We search 8 titanium vacancies for a defect formation energy of 15.27 eV, within 0.40 eV, calculating one candidate after another with SevenNet-l3i5+D3(BJ) as implemented in SevenNet 0.13.0.

For reference, the following table lists the outward shift of the neighbours of each candidate, taken from earlier calculations.

```
candidate    crystal structure                                      defect  mean outward shift of neighbours (Å)
Hf4TiSe10                P-3m1                Ti vacancy, cell of 59 atoms                                   0.0
SrTiO3        cubic perovskite                Ti vacancy, cell of 39 atoms                                   0.1
TiO2                  P4_2/mnm                Ti vacancy, cell of 23 atoms                                   0.1
BaSrTi2O6                 Imm2                Ti vacancy, cell of 29 atoms                                   0.1
MgTiO3                     R-3                Ti vacancy, cell of 39 atoms                                   0.2
TiSn2Se5S                 P3m1                Ti vacancy, cell of 35 atoms                                  -0.1
Ti2Si3C5                   R3m  Ti vacancy (site 1 of 2), cell of 39 atoms                                   0.1
Ba4Ti2PtO10               Cmce                Ti vacancy, cell of 33 atoms                                   0.2
```

Looking at earlier results for titanium vacancies, a larger outward shift of the neighbours usually comes with a higher defect formation energy. The search makes use of this. First up is the Ti vacancy in Ti2Si3C5, which gives 6.12 eV. The last result is too low, which points to a crystal with a larger outward shift of the neighbours. For the Ti vacancy in MgTiO3, with 0.2 Å, we get 15.00 eV. That settles it: this is the crystal the search set out to find.